The question was which of these 14 crystals of space group Fm-3m has a Debye temperature of 530.05 K, give or take 20.00 K. I ran the candidates one by one with SevenNet-l3i5 in SevenNet. For guidance I used the mean atomic mass, which is known for all of them:

```
candidate	mean atomic mass (u)
Ba2VInO6	53.64
BaSrHf2O6	67.79
Rb2WCl6	63.05
Ba2HfTiO6	59.70
SrHf2CdO6	65.30
Ba2TiMnO6	47.35
Ba2TaGaO6	62.13
Cs2ReCl6	73.86
KLiTa2O6	50.39
BaLaRu2O6	57.44
MnFeCo6	58.05
TiIr7	174.18
Ca2MgTeO6	32.81
La2AlFeO6	45.66
```

The choice follows a trend seen for crystals of space group Fm-3m: where the mean atomic mass is higher, the Debye temperature is mostly lower.

The first candidate was BaLaRu2O6. Its Debye temperature came out at 394.18 K. Too low. Next was Ca2MgTeO6, with a lower mean atomic mass of 32.81 u. The result was 608.05 K. Drawing a straight line through the last two points gives a mean atomic mass of roughly 41.79 u. La2AlFeO6, at 45.66 u, is the nearest one left. It gave 536.87 K. That matches 530.05 K within the tolerance. This is the one. It took three runs.